## A target longitudinal speed of sound: choosing among crystals of space group I4mm

We look for a longitudinal speed of sound of 7.888 km/s, within 0.200 km/s, among 12 crystals of space group I4mm, calculating one candidate at a time with PET-OMAD-S in UPET. Each candidate's mean nearest-neighbour distance is known from earlier calculations and is shown below.

```json
[
  {"candidate": "ZrHfTiN3", "mean nearest-neighbour distance (Å)": 2.17},
  {"candidate": "SrMg2InSn", "mean nearest-neighbour distance (Å)": 2.99},
  {"candidate": "Ba4BiSb", "mean nearest-neighbour distance (Å)": 3.55},
  {"candidate": "YScInN3", "mean nearest-neighbour distance (Å)": 2.26},
  {"candidate": "MoSiGe", "mean nearest-neighbour distance (Å)": 2.62},
  {"candidate": "Ti2NbCN2", "mean nearest-neighbour distance (Å)": 2.10},
  {"candidate": "Hf2NbCN2", "mean nearest-neighbour distance (Å)": 2.22},
  {"candidate": "K3NaMg4Sb4", "mean nearest-neighbour distance (Å)": 3.11},
  {"candidate": "Pd2Pt2SiGe3", "mean nearest-neighbour distance (Å)": 2.50},
  {"candidate": "Zr2NbCN2", "mean nearest-neighbour distance (Å)": 2.23},
  {"candidate": "Hf2NbC2N", "mean nearest-neighbour distance (Å)": 2.24},
  {"candidate": "AlCu2Ag2", "mean nearest-neighbour distance (Å)": 2.57}
]
```

In earlier results for crystals of space group I4mm, the longitudinal speed of sound mostly falls as the mean nearest-neighbour distance rises, so a larger mean nearest-neighbour distance points to a lower longitudinal speed of sound. This guides our choice.

Starting with Hf2NbCN2, we get a longitudinal speed of sound of 6.279 km/s. This lies below the target. A crystal with a smaller mean nearest-neighbour distance comes next, namely Ti2NbCN2 (2.10 Å), and the result is 8.754 km/s. From the last two results, a linear estimate gives a mean nearest-neighbour distance of about 2.14 Å. We take ZrHfTiN3, the nearest remaining crystal at 2.17 Å, and get 7.012 km/s. After three runs, we stop. The results and the search rule point to a mean nearest-neighbour distance between 2.10 Å and 2.17 Å for the wanted crystal. No candidate left untried has a value there. The nearest we found was 8.754 km/s, for Ti2NbCN2.